### Identification of a crystal with a specified volume per atom among crystals of space group P2_1/m

Which of 11 crystals of space group P2_1/m has a volume per atom of 17.790 Å³, within 0.300 Å³? Candidates were calculated one at a time using PET-OMat-S in UPET. The table below gives the known mean atomic mass for every candidate.

```
candidate   mean atomic mass (u)
TiMo2                       79.9
TiTaCo2Si2                  67.1
NiPtGe2                     99.8
AlAu                       112.0
Sc2AlN3                     26.5
Sc3GaN4                     32.6
CuAg2Sn                     99.5
Ni3PdSi4                    49.4
ScVB2                       29.4
TiNbCo2Si2                  52.5
TiVCo2Si2                   45.5
```

For crystals of space group P2_1/m, earlier results indicated that the volume per atom was mostly larger where the mean atomic mass was higher. The search made use of this.

A first calculation for TiMo2 returned 15.945 Å³. Since the value fell short of the target, NiPtGe2 was chosen for its higher mean atomic mass of 99.8 u. The result was 15.336 Å³. The rule of thumb failed for NiPtGe2, whose result moved further from the target. The mean atomic mass was clearly not the only influence, and the search proceeded. With the result too low, the search moved to a higher mean atomic mass: AlAu (112.0 u), which gave 17.532 Å³. The result met the target of 17.790 Å³ within the tolerance, so this was the crystal being sought.